## Tuning the volume per atom of La2SO2 (P-3m1) by biaxial strain in the (0001) plane

This section asks which biaxial strain in the (0001) plane gives La2SO2 (P-3m1) a volume per atom of 20.5 Å³, within 0.1 Å³, and answers it with r2SCAN calculations in VASP. Calculations can be done at 0, +1.5, +3 and +4.5 % and at no other setting.

The first value, obtained at 0 %, is 19.8 Å³. It is known that stretching a crystal usually gives it more volume. With the current value too low, the search continues at +1.5 %, which yields 20.1 Å³.

By a linear estimate from the last two runs, the target lies at about +3.5 %. The next run is at +3 %, the nearest available setting, and gives 20.5 Å³. With this value the target of 20.5 Å³ is met, and no further run is needed.